At what biaxial strain in the (0001) plane does the bulk modulus of MgH2O2 (P-3m1) come to 47 GPa, within 1 GPa? Calculations with PBE+D3(BJ) in Quantum ESPRESSO answer this. The computed data cover only the settings 0, +1, +2 and +3 %.

At 0 % the result is 57 GPa. With the first run at the end of the range already too high, the remaining candidates lie on one side. Of these, +2 % comes next and gives 50 GPa.

A linear estimate places the target at about +2.9 %. The run at the nearest setting, +3 %, yields 47 GPa. As this lies within the tolerance, no further runs are needed. The search took three runs.